## Mean nearest-neighbour distance of Sc2Ge2Te5 (P-3m1) as a function of biaxial strain in the (10-10) plane

The task is to determine the biaxial strain in the (10-10) plane at which the mean nearest-neighbour distance of Sc2Ge2Te5 (P-3m1) reaches 2.852 Å, within 0.001 Å. This is addressed by calculations with LDA in CP2K. Calculations are available only at the following settings: -1.6, -0.8, 0, +0.8 and +1.6 %.

At 0 %, the initial run gives 2.869 Å. The value so far is too high. Since stretching a crystal usually moves its atoms apart, the next run uses -1.6 %, which gives 2.852 Å. The result is close enough to the target, and the search stops after two runs.